We look for the strain along [1-100] under uniaxial stress that brings the minimum direct gap of Si3N4 (P6_3/m) to 6.055 eV within 0.005 eV, calculating with HSE06@PBE in GPAW 26.7.0. Before these calculations, the crystal structures had been relaxed with PBEsol. Calculations are available only at the following settings: -2.4, -1.2, 0, +1.2 and +2.4 %.

A first calculation at 0 % returns 6.034 eV. A second run at +2.4 % is needed, as the value is too low and one point alone cannot show which way to go. It yields 6.074 eV. A linear estimate from the last two points puts the target near +1.3 %, so the run is made at +1.2 %, the closest setting available, and gives 6.057 eV. This value satisfies the tolerance, so the protocol stops at this point.